Among 8 crystals that contain scandium, the aim was a band gap of 1.8 eV to within 0.2 eV. Each candidate was calculated in turn with PBE in SIESTA 5.4.2. Earlier calculations had given the formation energy for every candidate, as listed below.

```
candidate         formation energy (eV/atom)
YSc3N (Pm-3m)                         -0.639
ScGaSi2O7 (C2)                        -2.676
ScGaN2 (P-4m2)                        -1.135
Sc4AlIn2N7 (R3m)                      -1.318
LiScF4 (R-3m)                         -3.752
ScAuC2 (P4/nmm)                        0.281
ScInFeS4 (Imma)                       -0.997
ScGa2InO6 (P3m1)                      -2.206
```

We relied on a trend seen earlier for crystals that contain scandium, where those with a higher formation energy mostly had a smaller band gap.

1. For the first candidate, LiScF4, the band gap came out as 5.9 eV.
2. This was too high, so the next candidate had a higher formation energy: Sc4AlIn2N7, at -1.318 eV/atom. It gave 1.0 eV.
3. The value fell short of the target, so we moved to a lower formation energy and took ScGa2InO6 (-2.206 eV/atom), which gave 1.7 eV.

With this result the crystal was identified, and the search was complete.